Which of 8 crystals of space group C2/m that contain tellurium has a density of 7.716 g/cm³, within 0.100 g/cm³? To find out, the density is calculated with PBE in VASP 6.6.1, one candidate at a time. What is known beforehand is the mean atomic mass of each crystal, listed in the table below.

```
candidate  mean atomic mass (u)
Pb5Te4Se                    163
MnPbTe2                     129
Pt2RuTe6                    140
VCr2Te4                      95
GaAuTe2                     130
Sb8Te3Se3                   114
Mn3FeTe4                     91
Pt2IrTe6                    150
```

Past results for crystals of space group C2/m that contain tellurium suggest that a higher mean atomic mass mostly comes with a higher density. The search leans on that tendency when picking candidates.

For MnPbTe2, the first crystal tried, the result is 7.286 g/cm³. Being too low, the result points towards a higher mean atomic mass, so Pt2RuTe6 is tried next. Its mean atomic mass is 140 u, and it yields 9.064 g/cm³. Drawing a straight line through the two latest results suggests a mean atomic mass of roughly 132 u. The nearest remaining candidate is GaAuTe2, at 130 u, which yields 8.676 g/cm³. After three runs, the search ends without a match. Judging by the results gathered so far and the rule that steered the search, the crystal we are looking for should have its mean atomic mass somewhere between 129 u and 130 u, yet none of the candidates still untried falls in that window. The nearest result came from MnPbTe2, at 7.286 g/cm³.